We look for a shear modulus of 200.95 GPa, within 8.00 GPa, among 9 crystals with the fcc structure. One crystal is calculated at a time. The method is PET-OMAD-S, and the program is UPET.

The table below lists the mean nearest-neighbour distance of each candidate. These values come from earlier calculations.

\begin{tabular}{lr}
\hline
candidate & mean nearest-neighbour distance (Å) \\
\hline
Ca & 3.8546 \\
K & 4.6489 \\
Ru & 2.6642 \\
Fe & 2.4069 \\
Pd & 2.7393 \\
Au & 2.8827 \\
Pb & 3.4899 \\
Y & 3.5179 \\
Be & 2.2376 \\
\hline
\end{tabular}

The choice of candidate relies on earlier results for crystals with the fcc structure. In those results, the shear modulus is mostly lower where the mean nearest-neighbour distance is larger. For Au, the first candidate, the shear modulus is 17.33 GPa. The value is too low. The next crystal, Fe, has a smaller mean nearest-neighbour distance of 2.4069 Å. The result is 197.68 GPa. The result is within the tolerance of the target. This crystal is the answer, found after two runs.